## Search of films that contain silicon for a given work function

PBE calculations in Quantum ESPRESSO 7.5, one candidate at a time, seek a work function of 4.04 eV (within 0.04 eV) among 12 films that contain silicon. Earlier calculations give the following values of mean nearest-neighbour distance for the candidates:

| candidate | crystal structure | film | mean nearest-neighbour distance (Å) |
|---|---|---|---|
| PdRuSi4(11-20) | R-3m | 6.1 Å | 2.42 |
| HfTaSi(110) | Fmmm | 4.5 Å | 2.66 |
| TiSi2(010) | Fddd | 4.1 Å | 2.48 |
| CaMnSi(100) | P4/nmm | 5.9 Å | 2.56 |
| Zr2Pt2SiGe(11-20) | R3m | 6.5 Å | 2.57 |
| Zr2SiPb(100) | Pmn2_1 | 8.0 Å | 2.75 |
| Ni3SiGe2(100) | – | 8 Å, Si at the surface | 2.33 |
| Pd6SiGe2(10-10) | P-62m | 17.4 Å | 2.51 |
| TaSiC2(10-10) | P6_3mc | 11.1 Å | 1.93 |
| ZrHfCo4Si4(010) | C2/m | 5.6 Å | 2.33 |
| RuSi(110) | CsCl type | 4.2 Å | 2.47 |
| Pd2SiGe(001) | P2_1/m | 6.3 Å | 2.45 |

Among films that contain silicon, those with a larger mean nearest-neighbour distance have mostly had a smaller work function in earlier results, and the choice of candidates follows this.

The first candidate is Ni3SiGe2(100), with a work function of 4.77 eV.

Too high. Next is HfTaSi(110), whose mean nearest-neighbour distance is larger at 2.66 Å, giving 3.96 eV.

A straight line through the last two points calls for a mean nearest-neighbour distance of about 2.63 Å. Zr2Pt2SiGe(11-20), whose mean nearest-neighbour distance is 2.57 Å, comes nearest and gives 4.01 eV.

This crystal meets the target 4.04 eV within the tolerance and ends the search after three runs.